This search addresses the biaxial strain in the (001) plane at which HfO2 (P4_2/nmc) attains a band gap of 6.41 eV (tolerance 0.01 eV), using GPAW at the HSE06@PBE level. The crystal structures were not relaxed in these calculations but taken from a prior relaxation with PBEsol. No settings other than -3.6, -2.4, -1.2 and 0 % were available for the calculations.

An initial run at −1.2 % yields 6.44 eV. This exceeds the target, and with only one run available the direction of change is unknown. A run at −3.6 % gives 6.37 eV. The target is estimated at roughly −2.2 % by a straight line through the last two points. The calculation is performed at the nearest available setting, −2.4 %, giving 6.41 eV. The result falls within the tolerance, and the search was terminated at this point.